## LiSbS2 (C2/c): finding the biaxial strain in the (100) plane that gives the wanted in-plane stress

The task is to find the biaxial strain in the (100) plane that brings the in-plane stress of LiSbS2 (C2/c) to −0.6 GPa, within 0.1 GPa. Calculations with PBEsol in VASP answer it. At present the workflow accepts just the settings -1, -0.5, +0.5 and +1 %.

Our first run uses −1 % and returns −0.9 GPa. The current value is too low, and more stretching needs more tensile stress. The next run therefore uses +0.5 % and returns 0.4 GPa. Drawing a straight line through the last two results, we expect the target at about −0.65 %. The closest setting we can use is −0.5 %, which gives −0.4 GPa. The target of −0.6 GPa lies between the results for −1 % and −0.5 %, two neighbouring settings, but neither result falls within the tolerance. The closest is −0.5 %, with −0.4 GPa. A straight line between the two results reaches the target at about −0.70 %.